For Cr3Fe2O8 (R3m), runs with PBEsol in VASP search for the biaxial strain in the (10-10) plane that brings the strain normal to the plane to 1.875 %, within 0.200 %. Runs are possible only at -2, -1, +1 and +2 %.

At +1 %, the first run gives −0.916 %.

The value so far is too low. Since a crystal that is stretched in a plane usually gets thinner across it, the next run moves to −2 %, which gives 1.832 %.

This falls within the tolerance, so the search for 1.875 % ends with two runs.